Among 12 crystals that contain gallium, we seek one with a density of 4.4 g/cm³ (within 0.1 g/cm³). Candidates are calculated singly, with RPBE in GPAW, until one meets this.

The table below gives the mean atomic mass of each candidate, which is known in advance.

\begin{tabular}{lrr}
\hline
candidate & structure & mean atomic mass (u) \\
\hline
GaAs & rock salt & 72 \\
AlGaIn2O6 & P-6m2 & 42 \\
GaSb & zinc blende & 96 \\
AlGa2As2N & I-4m2 & 55 \\
GaAlN2 & P3m1 & 31 \\
AlGaBi2 & P-4m2 & 129 \\
AlGaCu2O4 & P-3m1 & 36 \\
Sc2GaN3 & P3m1 & 34 \\
AlGa2Sb2N & I-4m2 & 71 \\
AlGa2SbP2 & P3m1 & 58 \\
Al5GaAs6 & Pmm2 & 55 \\
ScAlGaBP4 & P1 & 35 \\
\hline
\end{tabular}

Among crystals that contain gallium, a higher mean atomic mass has mostly gone together with a higher density in earlier results, and this is used to choose among the candidates.

For the first candidate, AlGaBi2, the density comes out at 6.2 g/cm³.

Since the value exceeds the target, the next candidate should have a lower mean atomic mass. This is GaAs, at 72 u, which yields 6.0 g/cm³.

The result is above the target. We therefore move to a lower mean atomic mass and take GaAlN2 (31 u), which gives 4.4 g/cm³.

That matches the target, 4.4 g/cm³, and the search ends here.